For Si2GeSnO8 (Imm2), we search for the pressure that yields a lattice parameter c of 5.7012 Å within 0.0030 Å, running PBEsol calculations in VASP. Only the settings 0, 5, 10 and 15 GPa enter the calculations, so the answer must come from among them.

At 0 GPa, the first calculation yields 5.7578 Å.

The value so far is too high. Since pressure usually shortens the lattice parameters, the search moves to 10 GPa, which gives 5.7203 Å.

The linear estimate from the last two runs points to about 15.1 GPa. We run the nearest available setting, 15 GPa, and obtain 5.7016 Å.

This is within the tolerance of the target value, so the search ends.